Finding the strain along [110] under uniaxial stress that gives Al4SbAsP2 (P-42m) a target band gap

This section determines the strain along [110] under uniaxial stress for which Al4SbAsP2 (P-42m) attains a band gap of 0.385 eV, to within 0.020 eV, using PBE calculations in VASP 6.6.1. Only the settings -3.6, -2.4, -1.2 and 0 % are available for the runs.

The search begins at 0 %, where the result is 0.579 eV. The search began at one of the two extreme settings, and the value obtained there was too high. This leaves only the settings on a single side as options, and -1.2 % was run next. It gave 0.487 eV.

A straight line through the last two results reaches the target at about -2.5 %. The nearest available setting is -2.4 %, which gives 0.382 eV. This result lies close enough to the target, so no further runs are needed.

The following table gathers the runs described above and gives them in the order in which they were done.

```
strain (%)  band gap (eV)
0                   0.579
-1.2                0.487
-2.4                0.382
```